This search looks for a crystal with a band gap of 0.771 eV, within 0.040 eV, among 10 crystals that contain nitrogen. The band gap is calculated with LDA in SIESTA, one candidate at a time. Before these calculations, the structures had been relaxed with r2SCAN. For all candidates, the mean atomic mass is known in advance. It is listed in the following table.

```
candidate	structure	mean atomic mass (u)
HfTiN2	Pmmn	63.59
AlGaInN3	Imm2	42.26
Hf6CN5	P-3m1	96.08
Zr5HfC3N3	Cm	59.39
Y3AlInN5	Imm2	47.86
Zr3Si3N8	R3	33.57
B2PN	Pmn2_1	16.65
B6AsN5	Cm	17.48
Zr3HfN4	P-3m1	63.52
Ta2WN3	Amm2	97.96
```

Among crystals that contain nitrogen, a higher mean atomic mass mostly goes with a smaller band gap. The search uses this to choose the next candidate.

1. The first calculation is for Hf6CN5. The band gap is 0.000 eV.
2. The value is too low. HfTiN2 is calculated next, because its mean atomic mass of 63.59 u is lower. The result is 0.000 eV.
3. The result lies below the target. The search moves to a lower mean atomic mass. The next candidate is Zr3Si3N8, with 33.57 u. It yields 2.309 eV.
4. The last two results define a straight line in mean atomic mass. This line meets the target near 53.57 u. Y3AlInN5 is nearest to that, at 47.86 u, and gives 0.767 eV.

Its result matches the target of 0.771 eV within the tolerance. This crystal is the one sought.